We want the mean nearest-neighbour distance of Ga2CS (P3m1) at 2.0794 Å, within 0.0007 Å, and need the biaxial strain in the (10-10) plane that gets us there. Method: PBEsol, program: SIESTA. The available settings are limited to 0, +1.2, +2.4 and +3.6 %, and the answer must be sought among these.

At 0 % the first run comes out at 2.0735 Å. +2.4 % is the next setting to try, since the current value is too low and stretching a crystal usually moves its atoms apart. It comes out at 2.0844 Å. Drawing a straight line through the last two points puts the target near +1.3 %. So next is +1.2 %: 2.0795 Å. Close enough to 2.0794 Å, so we're done.